Using MACE-MPA-0 in MACE 0.3.16, I calculate the elastic constant C11 of one candidate at a time, looking among 15 crystals that contain lanthanum for a value of 82.7 GPa within 10.0 GPa. Earlier calculations supply the following volumes per atom for the candidates.

| candidate | structure | volume per atom (Å³) |
|---|---|---|
| La3Ti2AlO9 | P4/mmm | 11.97 |
| LaYH2O2 | P4/nmm | 14.01 |
| LaGa2BO6 | R32 | 11.17 |
| LaSc2BiO6 | P-3m1 | 15.06 |
| LaInTeO | R3m | 27.05 |
| LaIn3 | Cu3Au type | 27.53 |
| La2MoSbTe2 | P-4m2 | 30.15 |
| LaCuPS | P4/nmm | 19.46 |
| LaMoGe3 | P6_3/mmc | 20.06 |
| La2LuScO6 | P3m1 | 14.45 |
| LaMgBiSb | P4/nmm | 29.29 |
| LaYBr3Cl3 | P-6 | 28.21 |
| LaYSc2O6 | P3m1 | 13.25 |
| NaLaTa2O6 | Fm-3m | 13.02 |
| LaYBe3As4 | P-6m2 | 23.38 |

Among crystals that contain lanthanum, a larger volume per atom has mostly gone with a lower elastic constant C11 in earlier results. This guides which candidate I try next.

I start with LaYSc2O6, which gives 182.8 GPa. Above the target, so the next candidate should have a larger volume per atom. LaMoGe3, at 20.06 Å³, gives 191.7 GPa. For LaMoGe3, the value went the wrong way, which shows that the volume per atom is only part of the picture. Since the value exceeded the target, the next candidate had a larger volume per atom. This was LaYBr3Cl3 (28.21 Å³), which gave 33.0 GPa. A linear estimate places the target at about 25.66 Å³ in volume per atom. Among the remaining crystals, LaInTeO (27.05 Å³) is nearest. Its result is 101.1 GPa. From a straight line through the two latest results, the target lies near a volume per atom of 27.36 Å³. LaIn3, with 27.53 Å³, is closest and gives 80.0 GPa. That puts it within the tolerance of the target, so this is the crystal sought, found after five runs.